Here we look for a crystal with a work function of 4.895 eV, within 0.030 eV, among 9 films with (100) faces that contain germanium. One candidate at a time is calculated with PBE using VASP. From earlier calculations we already know the mean nearest-neighbour distance of each candidate. The table lists them.

```
candidate,crystal structure,film,mean nearest-neighbour distance (Å)
CoPtSiGe(100),P2_1,4.8 Å,2.3795
LaCo2SiGe(100),I4mm,8.0 Å,2.3935
Ni2SiGe(100),Pmn2_1,10.2 Å,2.3002
CoNi3Si3Ge(100),–,"8 Å, Ge at the surface",2.2973
ZrTiSi2Ge2(100),C2,6.6 Å,2.5957
NiPtSiGe(100),Pmn2_1,5.3 Å,2.3422
CoIrSiGe(100),P2_1,13.9 Å,2.3384
Ni3Si2Ge(100),–,"8 Å, Ge at the surface",2.3243
Fe2SiGe(100),P2_1,9.1 Å,2.3559
```

Earlier results for films with (100) faces that contain germanium show that those with a larger mean nearest-neighbour distance mostly have a smaller work function. We can use this to guide the choice.

1. We begin with NiPtSiGe(100). Its calculated work function is 4.533 eV.
2. This is too low, so a crystal with a smaller mean nearest-neighbour distance is taken next: CoNi3Si3Ge(100), with 2.2973 Å. It gives 4.913 eV.

This is the crystal we were looking for, so the search is finished.